# Which of the crystals that contain arsenic has the wanted Young's modulus

Among 14 crystals that contain arsenic, the aim is one with a Young's modulus of 88.84 GPa, within 3.00 GPa. Candidates are calculated one after another with PET-MAD-S 1.6 in UPET. The mean nearest-neighbour distance for each candidate, from earlier calculations:

| candidate | structure | mean nearest-neighbour distance (Å) |
|---|---|---|
| Ga6SbAs3PN | Cm | 2.2986 |
| MgSnAsP | I2_12_12_1 | 2.5636 |
| GaIn3As4 | P-43m | 2.5440 |
| BeHgSn2As4 | I-4 | 2.4199 |
| Mg3BiAs | Pmm2 | 2.7334 |
| Ga7As6P | R3 | 2.4240 |
| GaAs | zinc blende | 2.4565 |
| K2AgAs | P6_3/mmc | 3.0707 |
| K4AgAuAs2 | C2/m | 2.9631 |
| In6SbAs3P2 | P3m1 | 2.6162 |
| Ga2In4Sb3As2P | C2 | 2.5519 |
| Al2In2Sb2AsP | Pm | 2.5596 |
| Al2GaIn2Sb3As2 | Pm | 2.5989 |
| CsY2AsC | P4mm | 2.7368 |

Among crystals that contain arsenic, a larger mean nearest-neighbour distance has mostly gone with a lower Young's modulus in earlier results. That guided the choice here.

The search begins with K2AgAs, whose Young's modulus is 27.25 GPa.

That is too low, so the next candidate has a smaller mean nearest-neighbour distance: Ga2In4Sb3As2P, at 2.5519 Å. It gives 69.40 GPa.

The linear estimate from the last two results is a mean nearest-neighbour distance of about 2.3126 Å. The closest remaining candidate is Ga6SbAs3PN, at 2.2986 Å, giving 105.04 GPa.

A straight line through the last two results puts the target at a mean nearest-neighbour distance of about 2.4137 Å. Of those left, BeHgSn2As4 comes nearest (2.4199 Å), and it gives 80.50 GPa.

After four runs, I have stopped the search with nothing found. The results and the search rule put the mean nearest-neighbour distance of the wanted crystal between 2.2986 Å and 2.4199 Å, with 88.84 GPa as the aim, but no candidate left untried lies in that interval. The closest was BeHgSn2As4, with 80.50 GPa.